We screen 10 crystals of space group I-4m2 for an effective hole mass of 2.53 mₑ, allowing 0.08 mₑ, with sequential LDA calculations in VASP.

We list the minimum direct gap of all candidates, taken from earlier calculations, in the table below.

| candidate | minimum direct gap (eV) |
|---|---|
| SiGeO4 | 4.183 |
| Mg2CdHg2S5 | 0.843 |
| TaNbB2O8 | 3.125 |
| AlGa2N3 | 2.638 |
| Mg2CdHg2Te5 | 0.516 |
| Be4CdTe5 | 1.577 |
| TaNbGa2O8 | 3.277 |
| YTaSi2O8 | 3.688 |
| TaNbAl2O8 | 3.495 |
| TiSi2C3 | 0.791 |

In earlier results for crystals of space group I-4m2, crystals with a larger minimum direct gap mostly show a larger effective hole mass. The search relies on this trend. Our first calculation, for TiSi2C3, gives 0.71 mₑ. To bring the value up, we move to TaNbAl2O8, which has a larger minimum direct gap (3.495 eV). Its result is 2.10 mₑ. Since the result is too low, the next candidate has a larger minimum direct gap. SiGeO4 (4.183 eV) gives 2.49 mₑ. The crystal thus meets the target of 2.53 mₑ, and no further candidate is needed.